# Locating a given density of states near the Fermi level among crystals that contain aluminium

The question addressed was which of 11 crystals that contain aluminium would have a density of states near the Fermi level of 0.418 states/eV per atom with a tolerance of 0.010 states/eV per atom. Calculations with r2SCAN+D3(BJ) in GPAW 26.7.0 were performed on one candidate at a time. Before these calculations, the structures were relaxed with PBE. For all candidates, the mean atomic mass was available beforehand. The values are listed below.

| candidate | structure | mean atomic mass (u) |
|---|---|---|
| Al2Sn | Immm | 58 |
| Al3GeB5 | Amm2 | 23 |
| Ba3Al3SiGe2 | R32 | 74 |
| AlGa | Aem2 | 48 |
| LiAl | Fd-3m | 17 |
| AlGaSbN | R3m | 58 |
| AlGaAsN | R3m | 46 |
| Al3B5C | Amm2 | 16 |
| AlSb | Cmcm | 74 |
| AlGa3As2N2 | P3m1 | 52 |
| AlSb | rock salt | 74 |

Earlier work on crystals that contain aluminium had shown a general tendency for a higher mean atomic mass to accompany a higher density of states near the Fermi level, and the search followed this tendency.

1. The search began with AlGa3As2N2, which gave a density of states near the Fermi level of 0.124 states/eV per atom.
2. The value lay below the target, so the search moved to a higher mean atomic mass. For Ba3Al3SiGe2, with 74 u, the calculation gave 0.487 states/eV per atom.
3. As the value exceeded the target, the next candidate was Al2Sn, whose mean atomic mass was lower at 58 u. The result was 0.421 states/eV per atom.

This crystal matched the target of 0.418 states/eV per atom, and the search ended after three runs.